# Determination of the pressure that gives Gd2MnAlO6 (R-3) a prescribed mean nearest-neighbour distance

The aim is to establish the pressure for which the mean nearest-neighbour distance of Gd2MnAlO6 (R-3) lies within 0.002 Å of 1.949 Å. To this end, runs at several settings were made with PBE in VASP 6.6.1. It should be understood that results can be obtained solely at 0, 4, 8 and 16 GPa.

The first run, at 4 GPa, gives 1.984 Å.

At this stage the result is too high. It is known that pressure usually brings the atoms closer together, and the search therefore moves to 16 GPa, where the value is 1.949 Å.

This result agrees with the target of 1.949 Å within the tolerance, and the search ends after two runs.